Finding the biaxial strain in the (0001) plane that gives GaInSb2 (R3m) a set strain normal to the plane

The biaxial strain in the (0001) plane is sought at which the strain normal to the plane of GaInSb2 (R3m) comes to 0.4 % (tolerance 0.1 %). Method: PET-OMat-S in UPET. Runs can be made at -1.5, -0.75, +0.75 and +1.5 % only.

Start at -1.5 %, which gives 0.8 %. Value too high. Since a crystal that is stretched in a plane usually gets thinner across it, next: -0.75 %, giving 0.4 %. This lies within the tolerance. Done after two runs.